Calculations with LDA in Quantum ESPRESSO, done one candidate at a time, were used to find which of 11 crystals of space group R3m that contain carbon has a formation energy of −0.547 eV/atom, within 0.050 eV/atom.

Known volumes per atom from earlier calculations, per candidate:

```
candidate  volume per atom (Å³)
Ta3C2                    12.305
ZrHfCN                   11.826
HfNbCN                   11.067
HfTi4CN4                  9.650
Zr2Hf2C3N                12.048
Zr3C2                    15.040
Hf2Mo2C3N                10.749
HfVCN                     9.992
TiNbC                    13.044
SiC                      10.131
TaBiC2                   18.265
```

The choice is guided by earlier results for crystals of space group R3m that contain carbon, where a larger volume per atom mostly came with a higher formation energy.

First candidate: Zr2Hf2C3N, with a formation energy of −1.317 eV/atom. Since the value is too low, a larger volume per atom is needed. Zr3C2, with 15.040 Å³, gives −0.776 eV/atom. Below target, so the next candidate has a larger volume per atom: TaBiC2 at 18.265 Å³. It gives 0.768 eV/atom. Nothing found. Going by the data collected and the rule the search follows, the window for volume per atom is 15.040 Å³ to 18.265 Å³, and no remaining candidate sits inside it. The nearest value came from Zr3C2: −0.776 eV/atom.